## Number of layers needed for the target band gap of HfSe2 (CdI2 type)

Goal: the number of layers at which the band gap of HfSe2 (CdI2 type) reaches 0.51 eV, within 0.01 eV. Calculations with MS2 in GPAW answer this. Structures come from an earlier relaxation with PBE+D3(BJ). Calculations can be run at 1, 2, 3 and 4 layers and at no other settings.

The first run, at 3 layers, gives 0.54 eV.

The value is too high. With one run the direction is unknown, so we try 1 layer, which gives 0.68 eV.

The last step moved away from the target. At 4 layers, on the other side, the result is 0.52 eV.

This is within tolerance of the target, so the search ends.

The table lists every run above in the order it was made.

\begin{tabular}{lr}
\hline
layers & band gap (eV) \\
\hline
3 & 0.54 \\
1 & 0.68 \\
4 & 0.52 \\
\hline
\end{tabular}